The biaxial strain in the (11-20) plane that brings ZrRuC (P-62m) to a chosen volume per atom

At what biaxial strain in the (11-20) plane does the volume per atom of ZrRuC (P-62m) reach 12.60 Å³, within 0.04 Å³? Calculations with PET-OMat-S in UPET answer the question. The calculations could be run only at -2.4, -1.2, 0, +1.2 and +2.4 %.

The first run, at +1.2 %, gives 13.01 Å³.

So far the value is too high. Physics tells us that stretching a crystal usually gives it more volume. That points the search toward -1.2 %. The run there gives 12.61 Å³. This meets the target closely enough, and the search ends.